At which share of W replaced by Mo does the lattice parameter b of WO3 (P2_1/c) reach 5.2433 Å, within 0.0030 Å? We answer this with calculations using PBEsol in VASP. For this question, the set of allowed settings is fixed: 0, 50, 75 and 100 %.

We start at 100 %. The result is 5.2104 Å. The result of the first run, made at the edge of the range of settings, was below the target. This leaves settings on one side only. Of these, 50 % is run next, with the result 5.2423 Å. This lies within the tolerance around the target, and the search is complete after two runs.